## Which of the crystals of space group I4/mmm that contain tungsten has the wanted bulk modulus

This entry searches 10 crystals of space group I4/mmm that contain tungsten for one whose bulk modulus is 251 GPa to within 2 GPa. Candidates are calculated one after another with MACE-MPA-0, using MACE 0.3.16.

The following table gives, for each candidate, the mean nearest-neighbour distance obtained in earlier calculations.

```
candidate,mean nearest-neighbour distance (Å)
HfW2N3,2.13
TaNb2W2,2.80
Hf2W3N5,2.17
V2WC3,2.06
TaW2,2.77
Hf2WC3,2.24
TaCr2W2,2.64
Zr2WC3,2.24
W2MoN3,2.15
Nb2WMo2,2.77
```

Earlier results for crystals of space group I4/mmm that contain tungsten show that those with a larger mean nearest-neighbour distance mostly have a lower bulk modulus, and this guides the choice of candidates.

The first candidate is Hf2W3N5, with a calculated bulk modulus of 297 GPa. The value is too high, which points to a larger mean nearest-neighbour distance. The next choice, TaCr2W2 at 2.64 Å, yields 291 GPa. To bring the result down, a crystal with a larger mean nearest-neighbour distance is needed, and TaNb2W2, with a mean nearest-neighbour distance of 2.80 Å, gives 252 GPa. With this the result falls inside the tolerance, which identifies the crystal that was looked for.